**Selection of a crystal from crystals of four elements for a set Debye temperature**

A search was made among 11 crystals of four elements for a Debye temperature of 540.0 K, within 20.0 K, with each candidate calculated in turn using PET-OMAD-S in UPET.

Previously calculated values of the volume per atom for the candidates were as follows.

```
candidate     structure  volume per atom (Å³)
Ag2SbPS4           C2/m                  18.5
Li2NbVO6             R3                   9.9
Hf2NbCN2           Imm2                  11.3
Ta5NbC3N3          Amm2                  11.6
CdSnBiAs            R3m                  32.2
ScAgTeS            Pmm2                  22.2
AlB2AsP2          I-4m2                  14.9
Al2In3Sb3As2        R3m                  29.6
NbAlWC           P6_3mc                  13.7
Sc3Al2GaN6           Cm                  12.4
B5SbAsP3            R3m                  13.1
```

For crystals of four elements, previous results indicated that the volume per atom and the Debye temperature mostly moved in opposite directions, those with a larger volume per atom having a lower Debye temperature. This informed the selection.

For Ag2SbPS4, the first candidate, the calculated Debye temperature was 283.8 K.

As the value fell short of the target, the next candidate was Li2NbVO6, whose volume per atom was smaller at 9.9 Å³. The result was 537.4 K.

This crystal matched the target of 540.0 K, and the search ended after two runs.